Matching a wanted bulk modulus within crystals with the rock-salt structure: a computational search

Using CP2K 2026.2 with PBE+D4, we calculate the bulk modulus of 8 crystals with the rock-salt structure, one at a time, until one reaches 167.38 GPa within 3.00 GPa.

We start from the mean nearest-neighbour distance of the candidates, as found in earlier calculations.

```
candidate  mean nearest-neighbour distance (Å)
LaN                                     2.6432
LaAs                                    3.0729
InP                                     2.7408
LaBi                                    3.2980
CdSe                                    2.8439
LaP                                     3.0046
InN                                     2.3440
LaSb                                    3.2425
```

Since earlier results for crystals with the rock-salt structure mostly pair a larger mean nearest-neighbour distance with a lower bulk modulus, we choose candidates accordingly. LaAs comes first, and its bulk modulus is 70.47 GPa. Since the value falls short, we try LaN, whose mean nearest-neighbour distance is smaller at 2.6432 Å. It gives 127.28 GPa. The result is below the target. Next is InN, with a smaller mean nearest-neighbour distance of 2.3440 Å, giving 168.40 GPa. That matches the target of 167.38 GPa, so this is the crystal sought.